# Finding a crystal with a set effective electron mass among crystals of space group R3m

This search covers 14 crystals of space group R3m and looks for an effective electron mass of 0.87 mₑ within 0.06 mₑ, using PBE as implemented in VASP for one candidate after another.

Earlier calculations give the band gap for each candidate, as listed below.

| candidate | band gap (eV) |
|---|---|
| Li2ZnCdP2 | 0.9 |
| Sc2O3 | 3.0 |
| AlGa3InN5 | 0.8 |
| Zn2Pb3SeS4 | 1.0 |
| YSc2Ga2N5 | 0.9 |
| Mg2Zn5O7 | 1.1 |
| NaCu3SO | 1.9 |
| Si3SnO8 | 3.1 |
| Tl3SbS3 | 1.6 |
| ZnCd4Se5 | 0.5 |
| NaScPBr | 2.1 |
| RbAgIBr | 2.1 |
| Y3ZnTlAs3P | 1.0 |
| Y2ScInN4 | 0.9 |

A useful guide for crystals of space group R3m: in earlier results, a larger band gap mostly came with a larger effective electron mass. We choose candidates with this in mind.

For Zn2Pb3SeS4, the first candidate, the effective electron mass is 0.27 mₑ. That is too low, so next we take a crystal with a larger band gap: Tl3SbS3, whose band gap is 1.6 eV. It gives 0.37 mₑ. The result is below the target. We move to a larger band gap and pick RbAgIBr (2.1 eV), which gives 0.28 mₑ. The result for RbAgIBr moved away from the target, against the rule of thumb, so the band gap is not all that counts. We carry on with the search. To bring the value up we choose a larger band gap: Sc2O3 has 3.0 eV and gives 0.89 mₑ. The result lies within the tolerance, so this crystal is the one we wanted.